For Co4C (Pm-3m), I searched for the share of Co replaced by Ir that sets its volume per atom to 10.8 Å³, within 0.2 Å³, using PBE in VASP 6.6.1. Only the following settings could be computed: 0, 25, 50, 75 and 100 %.

At 50 %, the result is 11.9 Å³. Too high, but a single run does not show which way the value moves. A second run at 75 % gives 12.7 Å³.

Fitting a straight line to the last two runs points to about 16 %. The nearest setting, 25 %, gives 10.8 Å³. This falls within the tolerance, and I stopped there.